Selecting from crystals that contain oxygen by transverse speed of sound

Among 13 crystals that contain oxygen, a crystal with a transverse speed of sound of 2.32 km/s, within 0.08 km/s, is sought. Candidates are calculated one after another with MACE-MPA-0+D3(BJ), using MACE 0.3.16. For all candidates, the mean atomic mass is available beforehand, as listed below.

```json
[
  {"candidate": "Mg4ZnCdO6 (Cm)", "mean atomic mass (u)": 30.9},
  {"candidate": "TiGeN2O (Cc)", "mean atomic mass (u)": 32.9},
  {"candidate": "TiSiO4 (Pmmm)", "mean atomic mass (u)": 23.3},
  {"candidate": "BaCaTi2O6 (P4mm)", "mean atomic mass (u)": 36.9},
  {"candidate": "HfO2 (I4_1/amd)", "mean atomic mass (u)": 70.2},
  {"candidate": "MgZn4Cd3O8 (P3m1)", "mean atomic mass (u)": 46.9},
  {"candidate": "Sr2TaBiO6 (C2/m)", "mean atomic mass (u)": 66.1},
  {"candidate": "Zr3Hf3Si2O16 (C2)", "mean atomic mass (u)": 46.7},
  {"candidate": "Ba2SnPbO6 (Fm-3m)", "mean atomic mass (u)": 69.7},
  {"candidate": "KNa5Sb2O8 (P2)", "mean atomic mass (u)": 32.8},
  {"candidate": "SrZrO3 (cubic perovskite)", "mean atomic mass (u)": 45.4},
  {"candidate": "Mg4Zn3O7 (Imm2)", "mean atomic mass (u)": 29.0},
  {"candidate": "LuYSi2O7 (C2)", "mean atomic mass (u)": 39.3}
]
```

The choice of the next candidate is guided by earlier results for crystals that contain oxygen, in which a higher mean atomic mass is mostly accompanied by a lower transverse speed of sound. Beginning with Ba2SnPbO6, the calculation yields a transverse speed of sound of 3.06 km/s. The result lies above the target. Moving to a higher mean atomic mass, the next candidate is HfO2 (70.2 u), which gives 2.34 km/s. This crystal is therefore the one sought, and the search ends here.